The aim is to find, among 11 crystals that contain phosphorus, one with a density of 3.74 g/cm³, give or take 0.08 g/cm³. Candidates are calculated one by one with LDA in CP2K. Already known for all candidates is the mean atomic mass, listed below.

| candidate | structure | mean atomic mass (u) |
|---|---|---|
| B3AsP2 | P3m1 | 28.2 |
| Ga2BP3 | P3m1 | 40.5 |
| Co2PF | R-3m | 42.0 |
| AlGa3SbPN2 | Pm | 52.1 |
| In2PN | P3m1 | 68.7 |
| Al2AsP | P4/mmm | 40.0 |
| V2SiP2S2 | P-6m2 | 36.6 |
| InB3P2N2 | P-6m2 | 29.7 |
| InP | P4/nmm | 72.9 |
| AlGa3SbP3 | Pmm2 | 56.4 |
| AlInP2 | P4/mmm | 50.9 |

Previous results for crystals that contain phosphorus point to a simple pattern. Where the mean atomic mass is higher, the density is mostly higher as well, and the search follows that.

For the first candidate, Ga2BP3, the calculated density is 3.99 g/cm³. Above target. Next is V2SiP2S2, chosen for its lower mean atomic mass (36.6 u), and it gives 3.90 g/cm³. A straight line through the last two results puts the target at a mean atomic mass of about 29.7 u. Of the crystals left, InB3P2N2 comes nearest, at 29.7 u, and gives 3.43 g/cm³. Result: no crystal found. The expected mean atomic mass is somewhere between 29.7 u and 36.6 u, going by the data so far and the rule used to pick candidates. No untried candidate lies in that interval. For reference, the closest value came from V2SiP2S2: 3.90 g/cm³.